Choice of strain along [1-100] under uniaxial stress for a required volume per atom in YAl2Si2 (P-3m1)

We need the strain along [1-100] under uniaxial stress that brings the volume per atom of YAl2Si2 (P-3m1) to 20.095 Å³, within 0.020 Å³. Runs are made with r2SCAN in VASP. We can run at -1.2, 0, +1.2 and +2.4 % and at no other setting.

First run, at 0 %: 19.987 Å³.

Current result: too low. From physics, stretching a crystal usually gives it more volume. So the search moves to +1.2 %. Result: 20.095 Å³.

The target was 20.095 Å³. This result is within the tolerance, so the search stops.